### Setting the volume per atom of TiNbCo6 (P4/mmm) through the biaxial strain in the (001) plane

Which biaxial strain in the (001) plane brings the volume per atom of TiNbCo6 (P4/mmm) to 11.56 Å³ within 0.02 Å³? r2SCAN runs in VASP decide it. Only -1.5, -0.75, 0, +0.75 and +1.5 % are available as settings.

The first setting, -1.5 %, gives 11.21 Å³. The value is too low. Since stretching a crystal usually gives it more volume, the next setting is 0 %, which gives 11.39 Å³.

The last two points, joined by a straight line, give about +1.42 %. Closest available is +1.5 %, giving 11.56 Å³. That meets the target of 11.56 Å³ within tolerance after three runs. Search complete.